# Finding the isotropic strain that gives PtS (P4_2/mmc) the wanted energy above the undeformed crystal

We want the isotropic strain that brings the energy above the undeformed crystal of PtS (P4_2/mmc) to 10 meV/atom, allowing 4 meV/atom either way. Calculations with PBEsol in the unnamed plane-wave code settle this. The settings we can compute are limited to -3, -2.4, -1.8, -1.2 and −0.6 %.

We start at −0.6 %, which gives 3 meV/atom.
With the value too low at this point, the physics helps: the energy rises as the crystal is deformed further. Following that, the next setting is −1.2 %, which gave 12 meV/atom.
That falls within the tolerance, which finishes the search after two runs.